### Which biaxial strain in the (001) plane gives Zn3Te2S (C222) the wanted density

Aim: find the biaxial strain in the (001) plane at which Zn3Te2S (C222) has a density of 5.369 g/cm³, within 0.010 g/cm³. Calculations with PBEsol in GPAW 26.7.0. The calculations can be done at -2.4, -1.2, 0, +1.2 and +2.4 % and at no other settings.

The first calculation, at 0 %, yields 5.426 g/cm³. The value is too high. Stretching a crystal usually lowers its density, so the search moves to +2.4 %, which gives 5.324 g/cm³.

Straight-line estimate: +1.3 %. Next run at the nearest available setting, +1.2 %. Result 5.373 g/cm³. The target was 5.369 g/cm³, and this result is within tolerance. Done.